Locating a chosen Debye temperature among crystals that contain lithium

The search concerns 9 crystals that contain lithium, and the goal is a Debye temperature of 258.98 K, within 8.00 K. With PET-MAD-S 1.6+D3(BJ) in UPET, the candidates are calculated one at a time.

As a starting point, the volume per atom of each candidate is taken from earlier calculations and shown in the table.

| candidate | structure | volume per atom (Å³) |
|---|---|---|
| LiAgH2 | Pmn2_1 | 10.36 |
| Li2NbAgS4 | P-42m | 26.80 |
| Li2LuYF8 | I-4 | 11.52 |
| NaLiSe | P4/nmm | 21.01 |
| LiAsCl6 | R-3 | 21.68 |
| Li2InBiS4 | C2/m | 19.61 |
| LiTiAlPd | F-43m | 14.14 |
| Li2BiSbO6 | R3 | 10.75 |
| Li6SbAs | P4/nmm | 15.21 |

Among crystals that contain lithium, a larger volume per atom has mostly gone together with a lower Debye temperature in earlier results, and the search makes use of this.

1. The search starts with Li2InBiS4. Its Debye temperature is 313.17 K.
2. The result lies above the target. The next candidate therefore has a larger volume per atom, namely LiAsCl6 at 21.68 Å³, and gives 260.82 K.

With this result inside the tolerance, the search among the crystals stops here.